To find a Young's modulus of 60.04 GPa within 4.00 GPa among 14 crystals that contain fluorine, the candidates are calculated one by one with SevenNet-l3i5+D3(BJ) in SevenNet. The formation energy of the candidates, as obtained in earlier calculations, is summarised in the following table.

| candidate | formation energy (eV/atom) |
|---|---|
| Mg3ZnF8 (Immm) | -3.2986 |
| SiH22C16Br6N2F2 (P-1) | -0.3531 |
| YScF6 (P-3m1) | -4.0209 |
| Ba3SrCl4F4 (I4mm) | -3.4206 |
| LiCd5O3F5 (R3m) | -1.7669 |
| Li2TaOF5 (P3_1) | -3.1264 |
| ZrHfCl4F4 (P2) | -2.7705 |
| KYI2F2 (R3m) | -2.5935 |
| CsRbSnF6 (P-3m1) | -2.8630 |
| Sr2NF (R-3m) | -2.0163 |
| Na3ZrF8 (Cmcm) | -2.9901 |
| Na2InH4O4F (P4/nmm) | -1.4964 |
| Ba2SrPbI2Cl2F4 (Pm) | -2.8901 |
| Na5Cl4F (I4/mmm) | -2.0166 |

Within crystals that contain fluorine, earlier results link a higher formation energy to a smaller value of Young's modulus in most cases. The candidates are chosen accordingly. The first candidate is CsRbSnF6, with a Young's modulus of 29.79 GPa. This result is too low, so the next candidate has a lower formation energy: Ba3SrCl4F4, with -3.4206 eV/atom. It gives 47.43 GPa. A straight line through the last two results places the target at a formation energy of about -3.8192 eV/atom. Of the remaining candidates, YScF6 comes closest with -4.0209 eV/atom, and it gives 112.12 GPa. No untried candidate has a formation energy between -4.0209 eV/atom and -3.4206 eV/atom, which is the range that the guiding rule and the results so far indicate for the wanted crystal. The search therefore stops at this point. Its closest result was the value of 47.43 GPa for Ba3SrCl4F4.